Which of 12 crystals that contain sulfur has a minimum direct gap of 0.78 eV, within 0.10 eV? The minimum direct gap is calculated one candidate at a time with AM05 in Elk. All structures had first been relaxed using r2SCAN.

The table below gives the known mean atomic mass for each candidate.

```
candidate          mean atomic mass (u)
Ca2MgS3 (P-3m1)                   33.44
Zn3BeS4 (P3m1)                    41.67
Ca2SeS (P4/mmm)                   47.80
Mg2Hg2SeS3 (P3m1)                 78.12
MgHgS2 (R3m)                      72.25
ZnCdSeS (Pmm2)                    72.21
LaSO (Cmce)                       62.32
ZnS (zinc blende)                 48.72
Sr2SeS (P4/mmm)                   71.57
CaTiSO2 (P4/mmm)                  30.40
PbS (rock salt)                  119.63
MgS (rock salt)                   28.18
```

For crystals that contain sulfur, a higher mean atomic mass mostly goes with a smaller minimum direct gap. The choice of candidate follows this.

The search begins with CaTiSO2. The calculated minimum direct gap is 1.23 eV. To bring the value down, a crystal with a higher mean atomic mass is chosen. This is Zn3BeS4 (41.67 u), which gives 2.61 eV. Contrary to the rule of thumb, the result for Zn3BeS4 moved away from the target. The mean atomic mass is not the only factor here. We go on. To bring the value down, a crystal with a higher mean atomic mass is chosen. This is Mg2Hg2SeS3 (78.12 u), which gives 0.56 eV. Linear estimate: a mean atomic mass of about 74.21 u. Nearest candidate left: MgHgS2, with 72.25 u. Result: 0.77 eV. The result for MgHgS2, 0.77 eV, lies within tolerance of the target. The search ends here.